### Searching crystals of space group P3m1 for a crystal with a chosen band gap

Which of 8 crystals of space group P3m1 has a band gap of 3.126 eV, within 0.050 eV? To find out, the band gap is calculated with PBE0@PBE in GPAW, one candidate at a time. These calculations started from structures already relaxed with PBE. What is known beforehand is the mean atomic mass of each crystal, listed in the table below.

```
candidate     mean atomic mass (u)
Zn5HgTe6                     107.8
MgCdSe2                       73.7
MgCdO2                        42.2
Rb2Al2BiSbO7                  51.4
MgCdS2                        50.2
LiGaO2                        27.2
MgCd3Te4                     109.0
MgCdTe2                       98.0
```

For crystals of space group P3m1, previous calculations show that those with a higher mean atomic mass usually have a smaller band gap, and the search makes use of this trend. First in line is MgCdTe2, with a calculated band gap of 2.628 eV. Being too low, the result points towards a lower mean atomic mass, so MgCdSe2 is tried next. Its mean atomic mass is 73.7 u, and it yields 2.811 eV. Following a straight line through the last two points leads to a mean atomic mass of about 31.9 u. The best match left is LiGaO2, with 27.2 u, and the calculation returns 3.102 eV. The result sits close enough to the target to settle the matter, and the search ends with this crystal after three runs.